Tuning the density of Cd2SO (P4/mmm) through the biaxial strain in the (110) plane

The aim is to find the biaxial strain in the (110) plane at which the density of Cd2SO (P4/mmm) reaches 6.755 g/cm³, within 0.007 g/cm³. Calculations with r2SCAN in the unnamed plane-wave code are used to answer this. The choice is limited to -1, -0.5, 0, +0.5 and +1 %, because runs were possible only at these settings.

A first run at +1 % results in 6.683 g/cm³. Up to this point the value was too low. It is known that stretching a crystal usually lowers its density, so the search moved to +0.5 % and obtained 6.720 g/cm³. A straight line through the last two runs reaches the target at about +0.03 %. The nearest available setting is 0 %, which gives 6.756 g/cm³. The difference from the target is within the tolerance, and the search was complete after three runs.